In this part we want to find which of 14 crystals of space group I-4 has a band gap of 2.6 eV, within 0.2 eV. The band gap is calculated for one candidate at a time with SCAN in GPAW. The geometries were relaxed first, using r2SCAN, and then kept fixed for these calculations. We already have the mean atomic mass for all candidates. It is given in the following table.

```json
[
  {"candidate": "LiLaZrHfO6", "mean atomic mass (u)": 51.2},
  {"candidate": "GaInAu2S4", "mean atomic mass (u)": 88.3},
  {"candidate": "K2GaInS4", "mean atomic mass (u)": 48.9},
  {"candidate": "Na2GaInS4", "mean atomic mass (u)": 44.8},
  {"candidate": "NaLaHfSnO6", "mean atomic mass (u)": 55.5},
  {"candidate": "GaInAg2S4", "mean atomic mass (u)": 66.1},
  {"candidate": "SiGeO4", "mean atomic mass (u)": 27.5},
  {"candidate": "CuAgHgSnSe4", "mean atomic mass (u)": 100.8},
  {"candidate": "Al5AsP4", "mean atomic mass (u)": 33.4},
  {"candidate": "AlGaAg2Te4", "mean atomic mass (u)": 102.9},
  {"candidate": "Li2GaInS4", "mean atomic mass (u)": 40.8},
  {"candidate": "NaLaZrHfO6", "mean atomic mass (u)": 52.8},
  {"candidate": "CdCuAgSnSe4", "mean atomic mass (u)": 89.8},
  {"candidate": "GaInCu2Se4", "mean atomic mass (u)": 78.4}
]
```

Previous results for crystals of space group I-4 suggest that the mean atomic mass and the band gap tend to move in opposite directions: a higher mean atomic mass mostly means a smaller band gap. We let this guide our choice.

First we calculated GaInAg2S4: 1.1 eV.

That falls short of the target. Moving to a lower mean atomic mass, we tried K2GaInS4 at 48.9 u, which gives 2.7 eV.

This crystal fits the target of 2.6 eV, and the search ends after two runs.